Biaxial strain in the (001) plane and the minimum direct gap of SiGeN2O (Cm)

This section records a search for the biaxial strain in the (001) plane at which the minimum direct gap of SiGeN2O (Cm) equals 3.61 eV to within 0.01 eV. All runs used PBEsol in VASP. Only the settings -1.5, -1, -0.5 and 0 % are open to calculation here.

A first calculation at 0 % gives 3.55 eV. My first run used a setting at one end of the range, and its value came out too low. That leaves only the settings on one side, so I ran −1 % next. It gives 3.68 eV. A straight line through the two latest runs points to about −0.46 %. The nearest available setting is −0.5 %, where I obtained 3.61 eV. I accepted this value, since it lies within the tolerance, and made no further runs.